Which of 14 crystals that contain gallium has an effective electron mass of 0.612 mₑ, within 0.020 mₑ? Candidates are calculated one by one, using SCAN in VASP. The band gap of each candidate is known from earlier calculations and is listed below.

| candidate | band gap (eV) |
|---|---|
| AlGaInAs3 (P3m1) | 0.396 |
| GaB3P4 (P-43m) | 0.715 |
| ScAl2Ga2N5 (R3m) | 2.973 |
| Al3GaInP5 (R3m) | 1.440 |
| Al2GaInS6 (P-3m1) | 1.274 |
| Sc3Al2GaN6 (Cm) | 2.691 |
| AgGaS2 (I-42d) | 1.449 |
| GaInHgTe4 (I-4) | 0.669 |
| Ga2BSbAs2 (P3m1) | 0.886 |
| YGa3InN5 (Imm2) | 1.159 |
| CsGaF4 (I-4m2) | 6.466 |
| Al3GaSb4 (P-4m2) | 0.975 |
| Y2Sc5GaN8 (C222) | 0.739 |
| GaB2PN2 (P3m1) | 1.041 |

In crystals that contain gallium, earlier calculations show the effective electron mass tending to be larger when the band gap is larger. Candidates are chosen with this in mind.

Starting with Al3GaInP5, the effective electron mass comes out at 0.357 mₑ.

This is below the target, so a crystal with a larger band gap was chosen next: ScAl2Ga2N5, whose band gap is 2.973 eV. It gives 0.247 mₑ.

ScAl2Ga2N5 departs from the rule of thumb, its result lying further from the target, so the band gap alone is an imperfect guide. Next comes CsGaF4, chosen for its larger band gap of 6.466 eV because the last result was too low, and it yields 0.599 mₑ.

That identifies the crystal sought. The search is complete after three runs.